Which share of P replaced by As gives AlIn5P6 (Pmm2) a lattice parameter a of 4.23 Å, within 0.01 Å? This is determined with r2SCAN in VASP 6.6.1. The available settings are limited to 0, 33.3, 66.7, 83.3 and 100 %.

At 66.7 % the result is 4.21 Å.

The result lies below the target, and a single run gives no direction. The run at 83.3 % gives 4.23 Å.

The result is within the tolerance, and the search stops.